Problem: determine the strain along [001] under uniaxial stress that gives MgO (rock salt) an isotopically pure lattice thermal conductivity at 300 K of 51.1 W/(m K) ± 0.4 W/(m K). Method: PET-OMAD-S, as run in UPET. The setting can take only the values -1.6, -0.8, 0, +0.8 and +1.6 %, and each run uses one of these.

At 0 %, the starting point, the result is 55.9 W/(m K).

The value is above the target. Since a single point gives no direction, a second run follows at +0.8 %. It gives 53.5 W/(m K).

The last two results, joined by a straight line, meet the target at about +1.60 %. At +1.6 %, the available setting closest to this, the result is 50.9 W/(m K).

The result lies within the tolerance of the target value, and the search stops after three runs.